# Locating the biaxial strain in the (100) plane at which TaW (Cmme) attains a prescribed strain normal to the plane

We ask what biaxial strain in the (100) plane brings the strain normal to the plane of TaW (Cmme) to 1.1 %, allowing a deviation of 0.1 %. The answer is sought through calculations with PBEsol in GPAW. Only the settings -1, -0.5, +0.5 and +1 % are open to calculation, which means that the value in question has to be located within this fixed set.

We begin at +1 %, where the calculation gives -1.0 %. It is known that a crystal that is stretched in a plane usually gets thinner across it. With the current value too low, this fixes the side on which the search must continue, and the run with -0.5 % returned 0.5 %. On a linear estimate based on the last two runs the target lies at roughly -1.10 %. Of the settings available, -1 % comes closest, and there the result is 1.1 %. The result falls within the tolerance of the target, and the search is complete after three runs.

Taken together, the runs form the sequence set out in the following table.

```
strain (%)  normal strain (%)
1                        -1.0
-0.5                      0.5
-1                        1.1
```